Candidates: 12 crystals of space group P3m1. Wanted: a mean nearest-neighbour distance of 2.409 Å, allowing 0.008 Å. Each is calculated in turn with PBE+D3(BJ) in the unnamed plane-wave code. The mean atomic mass of each candidate is already known:

| candidate | mean atomic mass (u) |
|---|---|
| PtMoTe2Se2 | 117 |
| GaIn3Se2S2 | 80 |
| V2TeS3 | 54 |
| NbVSe2S2 | 61 |
| HfSn2Se3S3 | 83 |
| TaMoTeS3 | 83 |
| Ta3VS8 | 71 |
| ZrNb2SnS8 | 54 |
| Ga4TeS3 | 63 |
| ScInS3 | 51 |
| Bi3Te2Se | 160 |
| Re2TeSe3 | 123 |

Past results for crystals of space group P3m1: where the mean atomic mass is higher, the mean nearest-neighbour distance is mostly larger too. Choosing candidates on that basis. The first crystal calculated is Ta3VS8, giving 2.438 Å. Result above target. Next candidate Ga4TeS3, whose mean atomic mass of 63 u is lower. It gives 2.414 Å. This is the crystal sought (target 2.409 Å). Search stopped after two runs.